The aim is to find the biaxial strain in the (001) plane at which GaCoCuSb (Pmc2_1) has a density of 8.66 g/cm³ (within 0.01 g/cm³), using PBEsol calculations carried out with VASP 6.6.1. Runs are restricted to -2, -1, 0, +1 and +2 %.

The search begins at 0 %, where the result is 8.61 g/cm³. Because stretching a crystal usually lowers its density, a result that is too low points to −2 % as the next setting. That run gives 8.72 g/cm³. A linear estimate from the last two points puts the target near −0.9 %, so the next run is at −1 %, the closest available setting. It yields 8.66 g/cm³. The result meets the target of 8.66 g/cm³ within the tolerance, which ends the search.